This section reports on a search among 11 crystals that contain lanthanum for one with a volume per atom of 14.8 Å³, with a tolerance of 0.7 Å³. Each candidate is calculated in turn with PBE in VASP 6.6.1.

The known values of mean atomic mass for the candidates are collected in the table below.

```
candidate           mean atomic mass (u)
LaSmCuO4 (I4mm)                    59.54
LiLa2TmNi3 (Cmcm)                  89.97
LaAs (rock salt)                  106.92
LaNi2B2C (I4/mmm)                  48.32
Li3LaSbP (P3m1)                    52.08
La2LuTaO7 (Cmmm)                   67.79
BaLa3Sb3S (P-6m2)                 118.93
LaMgCr5 (Pnma)                     60.46
LaMnGe3 (P6_3/mmc)                 82.35
LaGaIn2O6 (R3)                     53.43
LaYZnO4 (I4mm)                     51.03
```

The choice among the candidates draws on earlier results for crystals that contain lanthanum, in which those with a higher mean atomic mass mostly also have a larger volume per atom.

1. The search started from LaNi2B2C, for which the calculated volume per atom is 11.8 Å³.
2. As the value is too low, the search moved to a higher mean atomic mass, taking LaSmCuO4 (59.54 u). The outcome was 13.9 Å³.
3. A straight line through the last two results places the target at a mean atomic mass of about 64.35 u. Of the remaining candidates, La2LuTaO7 comes nearest, at 67.79 u, and it gave 14.7 Å³.

This crystal is therefore the one sought, and the search is concluded after three runs.